Calculations with r2SCAN, performed in VASP, are used to locate the biaxial strain in the (010) plane at which Cu3Ag9Sn4 (Pm) has a density of 9.852 g/cm³, within 0.020 g/cm³. Within this study, a crystal can be computed at -4.5, -3, -1.5 and 0 % only.

Starting at 0 % gives a value of 9.596 g/cm³. It is well established that stretching a crystal usually lowers its density. As the current result was too low, the setting -1.5 % was the sensible next choice, and it returned 9.742 g/cm³. A straight line through the last two runs reaches the target at about -2.6 %. The nearest available setting is -3 %, which gives 9.866 g/cm³. With this result inside the tolerance, the search is complete after three runs.